### Finding the strain along [0001] under uniaxial stress that gives LaYAl2O6 (R32) a chosen mean nearest-neighbour distance

Suppose we want the mean nearest-neighbour distance of LaYAl2O6 (R32) to be 2.0064 Å, within 0.0006 Å. At which strain along [0001] under uniaxial stress does this happen? We find out through calculations with MACE-MPA-0, run in MACE. Only -1.2, 0, +1.2 and +2.4 % are available as settings for the runs, and any answer must be chosen from among them.

A first run at −1.2 % gives us 2.0023 Å.

With a value that is too low, we can use what physics tells us to pick the next setting. In this case stretching a crystal usually moves its atoms apart, which points toward 0 %, and that setting gives 2.0049 Å.

The last two runs define a straight line that crosses the target at around +0.7 %. At +1.2 %, the closest setting to that, the result is 2.0077 Å.

Here the search ends without a match. The settings 0 % and +1.2 % sit next to each other, and the target 2.0064 Å falls between their results, but both miss it by more than the tolerance allows. The nearest is +1.2 %, which gives 2.0077 Å, and drawing a straight line between the two results suggests the target would be met at about +0.6 %.

All the runs from this walk-through are gathered in the next table, listed from first to last.

| strain (%) | mean nearest-neighbour distance (Å) |
|---|---|
| −1.2 | 2.0023 |
| 0 | 2.0049 |
| 1.2 | 2.0077 |